For MoTe2O9 (P-3m1), we searched for the pressure yielding a density of 5.08 g/cm³ within 0.02 g/cm³, with each run calculated at the PBE level in VASP. Runs can be carried out only at 0, 5, 10 and 15 GPa, with no intermediate settings.

Starting at 0 GPa, we obtain 4.95 g/cm³.

It is known that pressure raises the density. As the value reached so far is too low, the search moves to the side this points to, where 5 GPa gives 5.08 g/cm³. This value is within the tolerance, so the search ends after two runs.